At which strain along [100] under uniaxial stress does the band gap of Al3InAs2P2 (Pmm2) come to 1.882 eV, within 0.020 eV? Calculations with GLLB-SC in GPAW are used to answer this. The geometries were taken from an earlier relaxation with r2SCAN. Calculations are available only at the following settings: -1.6, -0.8, 0, +0.8 and +1.6 %.

At +1.6 %, the first run yields 2.300 eV.

The first run was made at a setting at one end of the range, and its value was too high, so only settings on one side remain. The next run therefore uses +0.8 %, which gives 2.213 eV.

On a straight line through the two latest runs, the target falls at about −2.24 %. At −1.6 %, the nearest setting, the value is 1.894 eV.

This value is acceptable, being within the tolerance, and the search concludes with three runs in all.

The complete record of these runs follows, arranged in the order in which they were performed.

```
strain (%)	band gap (eV)
1.6	2.300
0.8	2.213
-1.6	1.894
```